Matching a chosen substitution energy among lead-doped crystals that contain silicon: a worked exercise

There are 9 candidates, all of them lead-doped crystals that contain silicon. We want one with a substitution energy of 6.114 eV, accurate to 0.300 eV. The calculations use r2SCAN, run in VASP. Before starting, we collect the change in volume per atom of each candidate. These results come from earlier calculations and appear in the table below.

\begin{tabular}{lrrr}
\hline
candidate & crystal structure & defect & change in volume (\%) \\
\hline
Sc2Si2O7 & C2/m & Pb-doped, cell of 33 atoms & 2.460 \\
HfTi2TaSi8 & Pm & Pb-doped, cell of 24 atoms & 6.942 \\
Y5Si3 & P6\_3/mcm & Pb-doped, cell of 32 atoms & 1.530 \\
FeCo2Si & Heusler & Pb-doped, cell of 32 atoms & 3.652 \\
Hf2SiAs3 & P-4m2 & Pb-doped, cell of 24 atoms & 2.558 \\
SrSi2 & P4\_132 & Pb-doped, cell of 24 atoms & 3.673 \\
WMoSi3Ge & P4mm & Pb-doped, cell of 24 atoms & 6.158 \\
Ag2SiTe3 & Cmc2\_1 & Pb-doped, cell of 36 atoms & 1.562 \\
Ti3Co3SiGe2 & P-6 & Pb-doped, cell of 27 atoms & 3.294 \\
\hline
\end{tabular}

Earlier results give us a guide for lead-doped crystals that contain silicon. The change in volume per atom and the substitution energy mostly rise together in them. So a larger change in volume per atom points to a higher substitution energy.

A first calculation for Pb-doped Ag2SiTe3 yields a substitution energy of 0.514 eV.

Too low. Next comes Pb-doped SrSi2, with a larger change in volume per atom of 3.673 %. It yields 0.685 eV.

The last result lies below the target. We pick Pb-doped HfTi2TaSi8, since its change in volume per atom of 6.942 % is larger. Its result is 6.012 eV.

The value matches the target within the tolerance. This crystal is the one sought, found after three runs.